At what biaxial strain in the (100) plane does Ag2GeS3 (Cmc2_1) reach a mean nearest-neighbour distance of 2.3127 Å, within 0.0006 Å? Calculations with r2SCAN in VASP 6.6.1 can answer that, as follows. Of all the settings one might want, only 0, +0.8, +1.6 and +2.4 % can actually be computed.

I started at 0 %, which gives 2.3088 Å. Here it helps to recall that stretching a crystal usually moves its atoms apart. The value is currently too low, so the next run uses +1.6 % and gives 2.3146 Å. The linear estimate from the last two runs is about +1.08 %. The nearest setting I can use is +0.8 %, and it gives 2.3115 Å. Between the neighbouring settings +0.8 % and +1.6 % the result passes through 2.3127 Å, but neither run lands within tolerance, so no setting qualifies. The nearest is +0.8 %, giving 2.3115 Å. A linear estimate between the two places the target near +1.11 %.